**Finding the pressure that gives CoRuMo4 (R-3m) the wanted volume per atom**

The question addressed here is at which pressure the volume per atom of CoRuMo4 (R-3m) reaches 15.98 Å³, within 0.02 Å³, and calculations with UPET at the PET-OMat-S level are used to answer it. Only the settings 0, 1.5, 3 and 6 GPa are accessible to the calculations, which restricts the comparison to these points.

The search begins at 0 GPa, where the result is 16.43 Å³.

The result so far was too high, and since pressure lowers the volume per atom, the next run used 1.5 GPa, which gave 16.31 Å³.

On a linear estimate the target lies at about 5.6 GPa, and at 6 GPa, the nearest setting available, one obtains 15.98 Å³.

Since 15.98 Å³, obtained at 6 GPa, meets the target of 15.98 Å³, the search concludes after three runs.